## Search among crystals that contain gallium for a target band gap

One candidate at a time, the band gap of 12 crystals that contain gallium is calculated with TPSS in VASP until one comes to 0.4 eV, within 0.1 eV. The table below lists the mean atomic mass already known for each candidate.

| candidate | mean atomic mass (u) |
|---|---|
| CaGa2 (P6/mmm) | 60 |
| GaIn2N3 (Cm) | 57 |
| MnGaCo2 (Heusler) | 61 |
| AlGaIn4As3P3 (Cm) | 73 |
| Ba2TaGaO6 (P4/mmm) | 62 |
| Ga3InP4 (P3m1) | 56 |
| Ga5As4P (Cm) | 68 |
| Al2Ga3N5 (I-4m2) | 33 |
| Al2GaAs2P (P3m1) | 51 |
| SrGa2 (P6/mmm) | 76 |
| Ga3InO6 (Cm) | 42 |
| GaAlSb2 (P-4m2) | 85 |

Trend from earlier results, limited to crystals that contain gallium: higher mean atomic mass, mostly smaller band gap. Candidates are picked accordingly. First calculated: Ga5As4P, at 0.7 eV. Too high. The next choice is AlGaIn4As3P3, whose mean atomic mass is higher at 73 u. It yields 0.4 eV. The target value 0.4 eV is met by this crystal, and the search stops.